### Screening crystals of space group P2_1/c for a chosen minimum direct gap

With r2SCAN in VASP, the minimum direct gap of 13 crystals of space group P2_1/c is calculated in turn to find one within 0.2 eV of 2.0 eV. Relaxation of the structures was done separately, with PBEsol.

Known values of mean atomic mass for the candidates:

```
candidate  mean atomic mass (u)
FeSbTe                    101.7
CaMgO4                     21.4
TiO2                       26.6
Sr2ZnWO6                   52.0
ZrO2                       41.1
PtI2                      149.6
HfZn2SnO6                  52.4
BaSnS2                     80.0
ZrHfS4                     66.3
ZrHfO4                     55.6
LiYO2                      32.0
HfO2                       70.2
CaLa2TiO6                  46.2
```

For crystals of space group P2_1/c, earlier results link a higher mean atomic mass to lower values of minimum direct gap in most cases, which guides the choice of candidate.

The first candidate is ZrHfO4, with a minimum direct gap of 4.3 eV. The value is too high, so FeSbTe is tried next for its higher mean atomic mass of 101.7 u. It gives 0.6 eV. The last two results, joined by a straight line, suggest a mean atomic mass of about 84.3 u. Among the rest, BaSnS2 (80.0 u) is nearest. It gives 2.1 eV. This is the crystal that was looked for, and the search ends.